Searching crystals that contain molybdenum for a target linear thermal expansion coefficient at 300 K

The search is for a crystal among 11 crystals that contain molybdenum whose linear thermal expansion coefficient at 300 K is 4.65 ×10⁻⁶/K, within 0.09 ×10⁻⁶/K. Candidates are calculated one at a time with PBEsol in Quantum ESPRESSO 7.5. For each candidate the formation energy is already known from earlier work of this kind and appears in the table that follows.

| candidate | formation energy (eV/atom) |
|---|---|
| NbMo3 (Fm-3m) | -0.09 |
| MoP (WC type) | -0.77 |
| WMo (CsCl type) | -0.02 |
| PtMo (Pmma) | -0.36 |
| TiNbMo2 (Heusler) | -0.10 |
| MoSiAs (P4/nmm) | -0.33 |
| MoSi2 (I4/mmm) | -0.60 |
| TaNbMo2 (P4/mmm) | -0.16 |
| VMo (Cmmm) | -0.10 |
| TaW2Mo (P4/mmm) | -0.08 |
| Mo3Ge (Pm-3n) | -0.20 |

The choice of candidates rests on earlier results for crystals that contain molybdenum: in these, a higher formation energy usually comes with a smaller linear thermal expansion coefficient at 300 K.

For MoSiAs, the first candidate, the calculated linear thermal expansion coefficient at 300 K is 9.76 ×10⁻⁶/K. To bring the value down, a crystal with a higher formation energy is needed. TaW2Mo, with -0.08 eV/atom, gives 4.62 ×10⁻⁶/K. It is thus the crystal that was looked for.